## Looking through crystals of space group P3m1 for a wanted shear modulus

Candidates: 12 crystals of space group P3m1. Wanted: a shear modulus of 24.3 GPa, allowing 1.0 GPa. Each is calculated in turn with PBEsol in VASP 6.6.1. The candidates and their mean nearest-neighbour distances, known from earlier runs:

| candidate | mean nearest-neighbour distance (Å) |
|---|---|
| AlGaBiSb | 2.690 |
| AlGa2SbP2 | 2.401 |
| Ca2AsCl | 2.810 |
| Al2Ga3InP6 | 2.369 |
| AlSiCN | 1.850 |
| Mg4Se3S | 2.518 |
| BeCd2Se3 | 2.429 |
| Cd3Te2S | 2.667 |
| BaTiS3 | 2.562 |
| MgZn2TeSe2 | 2.488 |
| Si2Sn | 2.467 |
| AlGa2Sb3 | 2.652 |

Past results for crystals of space group P3m1: where the mean nearest-neighbour distance is larger, the shear modulus is mostly lower. Choosing candidates on that basis.

Run 1: AlSiCN, with a shear modulus of 142.8 GPa.

Result above target. Next candidate AlGa2Sb3, whose mean nearest-neighbour distance of 2.652 Å is larger. It gives 30.4 GPa.

From a linear estimate the target should lie at a mean nearest-neighbour distance of about 2.696 Å. The nearest candidate still untried is AlGaBiSb, at 2.690 Å, which gives 24.7 GPa.

This is the crystal sought (target 24.3 GPa). Search stopped after three runs.